## Tuning the minimum direct gap of GaPO4 (P3_121) by biaxial strain in the (0001) plane

The aim is the biaxial strain in the (0001) plane at which GaPO4 (P3_121) has a minimum direct gap of 4.545 eV, within 0.006 eV. Runs with PBE in VASP 6.6.1 are used to find it. Runs are available only at -2, -1, 0, +1 and +2 %.

At 0 %, the first result is 4.523 eV. With the result too low and only one run so far, a second is made at -1 %: 4.549 eV. The value is close enough to the target, so no further run is needed. The search took two runs.